We want to find the biaxial strain in its plane at which WS2 (single layer) has an electron affinity of 3.75 eV, with a tolerance of 0.03 eV. To do this, we run HSE06@PBE calculations in GPAW at several settings. Before these calculations, the structures had been relaxed with another method, PBE. The calculations can only be run at the following settings: 0, +1, +2 and +3 %.

The first run, at +3 %, gives 4.10 eV.

With the starting setting at one extreme and its result too high, the remaining options all lay in one direction. Following that direction, +2 % was run next and gave 3.93 eV.

A straight line through the last two runs reaches the target at about +0.9 %. The nearest available setting is +1 %, which gives 3.74 eV.

The value is within the tolerance, which completes the search after three runs.